This section determines the biaxial strain in its plane at which Sb2Te2Se (single layer) has a minimum direct gap of 0.92 eV, to within 0.01 eV, using PBE calculations in Quantum ESPRESSO. The crystal structures were relaxed beforehand with a different method, PBEsol. I could run the calculations only at the following settings: 0, +1, +2 and +4 %.

A first run at 0 % resulted in 0.96 eV. Since the first result, taken at the outermost setting, was too high, only one direction was left to explore. The next run used +2 % and returned 0.87 eV.

A linear estimate from the last two results puts the target near +0.9 %. I used the closest available setting, +1 %, which gave 0.92 eV. This is within the tolerance, so the search ended there after three runs.